The question is which of 15 films with (100) faces has an ionisation energy of 7.639 eV, within 0.200 eV. We calculate the ionisation energy with HSE06 in VASP, one candidate at a time. One thing to keep in mind: the structures were relaxed beforehand with a different method, PBE.

The table below lists the band gap for every candidate, taken from earlier calculations.

| candidate | crystal structure | film | band gap (eV) |
|---|---|---|---|
| Al2GaAs2P(100) | Imm2 | 8.0 Å | 1.966 |
| Zn2CdS3(100) | I-4m2 | 7.9 Å | 3.037 |
| RbAlF4(100) | P4/mbm | 10.4 Å | 7.946 |
| SnO2(100) | Pbcn | 4.8 Å | 2.647 |
| Cu3I2Br(100) | Imm2 | 6.3 Å | 2.233 |
| ZrHfO4(100) | I-4m2 | 6.0 Å | 5.232 |
| SnPb4Te4Se(100) | Imm2 | 9.1 Å | 1.165 |
| GeO2(100) | rutile | 4.5 Å | 4.105 |
| Sc2GeTe3Se(100) | Imm2 | 14.5 Å | 1.177 |
| Al2O3(100) | C2/m | 5.8 Å | 5.864 |
| Ga3Sb2P(100) | I-4m2 | 4.2 Å | 1.310 |
| Si3S2O4(100) | – | 8 Å, S at the surface | 5.837 |
| Na5Br4Cl(100) | I4/mmm | 8.4 Å | 4.785 |
| SnPbSe2(100) | P4/nmm | 4.3 Å | 1.873 |
| Al4GaP5(100) | I-4m2 | 5.8 Å | 1.086 |

The choice is guided by earlier results for films with (100) faces, in which a larger band gap mostly came with a higher ionisation energy.

1. Let's begin with Ga3Sb2P(100). Its ionisation energy is 5.141 eV.
2. The result is below the target, so we pick a crystal with a larger band gap, namely Na5Br4Cl(100) at 4.785 eV, and get 6.853 eV.
3. Using a straight line through the two latest results, we'd want a band gap of about 6.380 eV. Among those left, Al2O3(100) is nearest at 5.864 eV, and its result is 8.257 eV.
4. The linear estimate says a band gap of about 5.389 eV. The best match left is ZrHfO4(100), with 5.232 eV, and it comes out at 7.549 eV.

This result falls within the tolerance, which makes this crystal the one being looked for.